The question is simple to state: what strain along [110] under uniaxial stress gives SiO2 (rutile) a transverse strain of −0.104 %, to within 0.020 %? Calculations with PBEsol+D3(BJ) in SIESTA 5.4.2 provide the answer. The settings at which I am able to carry out runs are -2, -1, +1 and +2 %.

A run at +2 % comes first, and it yields −0.173 %. My result is too low at this point. Since a crystal that is stretched in one direction usually shrinks across it, the next setting should be +1 %. It gives −0.093 %. This result lies within the tolerance of the target value, so no further run is needed. Between the runs, an interpolation places exactly −0.104 % at roughly +1.14 %.